## Adjusting biaxial strain in the (100) plane to reach a target volume per atom in Si7Ge9 (Pm)

We want the biaxial strain in the (100) plane at which Si7Ge9 (Pm) has a volume per atom of 20.659 Å³, with a tolerance of 0.070 Å³. Each run is a Tersoff calculation in LAMMPS 22 Jul 2025. The available settings are -2.4, -1.2, 0, +1.2 and +2.4 %. Values between them cannot be run.

Run 1 is at 0 % and gives 21.438 Å³.

The next run uses −1.2 % and gives 21.069 Å³. This choice follows from two facts: the value so far is too high, and stretching a crystal usually gives it more volume.

The linear estimate from the last two runs is about −2.5 %. At −2.4 %, the nearest available setting, the result is 20.707 Å³.

The value is close enough to the target of 20.659 Å³, so no further run is needed.